You vary the biaxial strain in the (001) plane for HfO2 (P4_2/nmc) until its volume per atom comes to 10.41 Å³ within 0.02 Å³. The calculations run in Quantum ESPRESSO with PBEsol. For this task, you pick your runs from -3, -2, -1 and 0 % and from nothing else.

You start at 0 % and obtain 10.90 Å³. The current value is too high. From physics we know that stretching a crystal usually gives it more volume, so -1 % is the sensible next choice. It yields 10.72 Å³. Drawing a straight line through the last two results puts the target near -2.7 %. The run at -3 %, the nearest setting, gives 10.41 Å³. The value is within the tolerance, and the search ends after three runs.